**Screening crystals of space group C2 by formation energy**

Our aim is a crystal with a formation energy of −0.588 eV/atom, within 0.030 eV/atom, among 12 crystals of space group C2. We calculate candidates one after the other with PET-OMAD-S+D3(BJ) in UPET.

The table shows the mean nearest-neighbour distance of every candidate, taken from earlier calculations.

<table>
<tr><th>candidate</th><th>mean nearest-neighbour distance (Å)</th></tr>
<tr><td>Mg3Zn3Al4N8</td><td>1.931</td></tr>
<tr><td>Ga2Cu2SeS3</td><td>2.263</td></tr>
<tr><td>AlGaInSbAs2</td><td>2.506</td></tr>
<tr><td>Al2In4B2Sb3As5</td><td>2.347</td></tr>
<tr><td>Al2Ga4PN5</td><td>1.958</td></tr>
<tr><td>GaAg2BTe2Se2</td><td>2.293</td></tr>
<tr><td>Mg2Cd2Te3Se</td><td>2.642</td></tr>
<tr><td>Ga2In4Sb3As3</td><td>2.547</td></tr>
<tr><td>Al2Cu2SeS3</td><td>2.259</td></tr>
<tr><td>In2CuAuTe2Se2</td><td>2.494</td></tr>
<tr><td>Zr3Si3N8</td><td>1.796</td></tr>
<tr><td>In3As2P</td><td>2.558</td></tr>
</table>

The choice follows a trend from earlier results for crystals of space group C2: where the mean nearest-neighbour distance is larger, the formation energy is mostly higher.

Our first calculation, for Al2Ga4PN5, yields a formation energy of −0.716 eV/atom.

To bring the value up, we take Al2Cu2SeS3, a crystal with a larger mean nearest-neighbour distance of 2.259 Å. The result is −0.789 eV/atom.

This time the rule of thumb fails: Al2Cu2SeS3 moves the result away from the target. We keep in mind that mean nearest-neighbour distance is not all that counts and go on. We are below the target and move to a larger mean nearest-neighbour distance: Al2In4B2Sb3As5, at 2.347 Å, yields 0.069 eV/atom.

By linear estimate from the last two results, the target lies near a mean nearest-neighbour distance of 2.280 Å. The closest remaining candidate, GaAg2BTe2Se2 at 2.293 Å, gives −0.046 eV/atom.

To bring the value down, we take Ga2Cu2SeS3, a crystal with a smaller mean nearest-neighbour distance of 2.263 Å. The result is −0.599 eV/atom.

The result for Ga2Cu2SeS3, −0.599 eV/atom, meets the target of −0.588 eV/atom, so we stop here.